For ZrO2 (P4_2/nmc), the pressure is varied until the density comes to 6.243 g/cm³, within 0.009 g/cm³. The calculations use PBEsol in Quantum ESPRESSO 7.5. The available settings are 0, 1.5, 3 and 6 GPa, and runs at any other setting are not possible.

The first run, at 0 GPa, gives 6.149 g/cm³. Value too low. The correction follows from the fact that pressure raises the density, so 1.5 GPa is run next and gives 6.199 g/cm³. The last two results, joined by a straight line, reach the target at about 2.8 GPa. At 3 GPa, the nearest available setting, the result is 6.246 g/cm³. That meets the target of 6.243 g/cm³. Search complete.